The target is an entropy at 298 K of 10.2 J/(K·mol of atoms) for BN (wurtzite), with a tolerance of 0.2 J/(K·mol of atoms). The share of N replaced by P is varied, and each setting is calculated with PBEsol in VASP. Only the values 0, 25, 50, 75 and 100 % can be sampled in the calculations.

A first run at 75 % yields 9.6 J/(K·mol of atoms).

Too low so far. To find the direction, a second run is made at 50 %, giving 7.8 J/(K·mol of atoms).

That step went the wrong way. Turning back, the run at 100 % gives 10.1 J/(K·mol of atoms).

This value is close enough to the target. The search is complete after three runs.